Screening crystals of four elements for a target Young's modulus

Among 14 crystals of four elements, we look for one whose Young's modulus equals 32.0 GPa, within 7.0 GPa, calculating one candidate after another with SevenNet-0+D3(BJ) in SevenNet 0.13.0. The following table lists the formation energy for each candidate, taken from earlier calculations.

| candidate | structure | formation energy (eV/atom) |
|---|---|---|
| SrHf2PbO6 | Imm2 | -3.10 |
| GaIn6As6P | Imm2 | -0.18 |
| AlGa3In2Sb6 | P3m1 | -0.06 |
| AlGa3Sb2As2 | P3m1 | -0.20 |
| HfSnPb2O6 | C2/m | -2.12 |
| WMoSe2S2 | P-6m2 | -0.84 |
| LiSn2BiO6 | P4/mmm | -1.51 |
| La2YCu3O6 | C2/m | -2.35 |
| Cd4TeSeS2 | P3m1 | -0.55 |
| MgIn4CdO8 | F-43m | -1.75 |
| Li2AlGaO4 | C222_1 | -2.46 |
| BaLiGaF6 | P-31c | -3.19 |
| Ba3Zr2HfO9 | P4/mmm | -3.41 |
| CdHg5Se3S3 | Pm | -0.26 |

The search draws on earlier results for crystals of four elements, which show that a higher formation energy mostly comes with a lower Young's modulus. First, we calculate HfSnPb2O6 and obtain 181.3 GPa. To bring the result down toward the target, we choose a higher formation energy: AlGa3In2Sb6 with -0.06 eV/atom, giving 38.0 GPa. This crystal matches the target of 32.0 GPa, so no further candidate is needed.